# Crystals that contain silicon: selection of a candidate by Debye temperature

The task is to identify which of 9 crystals that contain silicon has a Debye temperature of 489.1 K, within 7.0 K. The Debye temperature is calculated with PET-OMat-S in UPET 0.3.1, one candidate at a time. The candidates are listed below together with their mean atomic mass, which is known beforehand.

```
candidate	mean atomic mass (u)
Mo3SiC4 (P-43m)	45.5
Si14SnPb (P-42m)	44.9
Hf2TiTaSi4 (Pmmm)	87.3
Pd5IrSi2Ge (Amm2)	94.8
SiGe (P2_1)	50.4
Si11Sn (C2)	35.6
Ti3PtSi4 (Pm)	56.4
HfSiS (P4/nmm)	79.5
Si7Ge2SnC2 (Cm)	40.4
```

Since earlier results for crystals that contain silicon show a lower Debye temperature mostly where the mean atomic mass is higher, the candidates are chosen with this in view.

The first calculation, for Hf2TiTaSi4, gives 300.4 K.

The value is below the target. A lower mean atomic mass is therefore sought, and Si11Sn (35.6 u) is calculated next, giving 529.5 K.

The last two results, joined by a straight line, point to a mean atomic mass of about 44.7 u. Calculation for the nearest remaining candidate, Si14SnPb with 44.9 u, returns 441.0 K.

Drawing a straight line through the two most recent results, one expects the target at a mean atomic mass of roughly 39.8 u. Among those left, Si7Ge2SnC2 (40.4 u) is nearest, and its result is 487.6 K.

This result matches the target within the tolerance, so the crystal is the one being looked for. The search required four runs.